Among 9 crystals that contain lead, we look for a band gap of 0.423 eV, allowing a tolerance of 0.100 eV. The band gap is computed with revTPSS in VASP, one candidate at a time. All structures used here were relaxed beforehand with r2SCAN. For all candidates, the mean atomic mass is known in advance, as given in the following table.

```json
[
  {"candidate": "Cd2SnPb2Te5 (R3m)", "mean atomic mass (u)": 139.6},
  {"candidate": "Ba2TiPbO6 (Pmm2)", "mean atomic mass (u)": 62.6},
  {"candidate": "ScTaPb2O6 (Pmm2)", "mean atomic mass (u)": 73.6},
  {"candidate": "Ta5Ge3PbC3 (P3m1)", "mean atomic mass (u)": 113.8},
  {"candidate": "GePbSb2TeSe4 (Cm)", "mean atomic mass (u)": 107.4},
  {"candidate": "LaZn3SiPb (P6_3/mmc)", "mean atomic mass (u)": 95.1},
  {"candidate": "Pb2SeS (R-3m)", "mean atomic mass (u)": 131.4},
  {"candidate": "BaZr2PbO6 (I-42m)", "mean atomic mass (u)": 62.3},
  {"candidate": "Ba2SnPbO6 (P4/mmm)", "mean atomic mass (u)": 69.7}
]
```

Earlier results for crystals that contain lead show that those with a higher mean atomic mass mostly have a smaller band gap. This tendency guides the choice among the candidates.

Starting with BaZr2PbO6, we obtain a band gap of 3.336 eV.

Since the result is too high, the next candidate should have a higher mean atomic mass. We choose Pb2SeS, with 131.4 u, and obtain 0.400 eV.

This crystal matches the target of 0.423 eV within the tolerance and is the one that was looked for.